**Locating a specified band gap among crystals of space group Imm2**

The search covers 10 crystals of space group Imm2. Target: a band gap of 1.951 eV, tolerance 0.080 eV. Each candidate is calculated separately with PBE+D3(BJ) in CP2K 2026.2.

Known volumes per atom of the candidates, from earlier calculations, are as follows.

```
candidate   volume per atom (Å³)
Cu2GeSe3                   21.72
Na2Bi2SeO3                 20.81
AlB7N8                      9.47
CsRbO2                     24.71
AlB7As8                    18.61
NaPO2                      15.47
GaIn2Sb2P                  29.71
MgZn4Se4S                  22.85
GaIn2Sb2As                 30.98
AlB7P8                     16.27
```

Among crystals of space group Imm2, volume per atom and band gap mostly move in opposite directions in earlier results: a larger volume per atom goes with a smaller band gap. The search uses this. First run: GaIn2Sb2P, giving 0.000 eV. Since the value falls short of the target, AlB7P8 is chosen next for its smaller volume per atom of 16.27 Å³. Result: 0.228 eV. The result is below the target, so the next candidate has a smaller volume per atom: AlB7N8, at 9.47 Å³. It gives 2.754 eV. To bring the value down, a crystal with a larger volume per atom is taken: NaPO2, at 15.47 Å³. Its result is 1.989 eV. The target of 1.951 eV is met by this crystal, and the search stops here.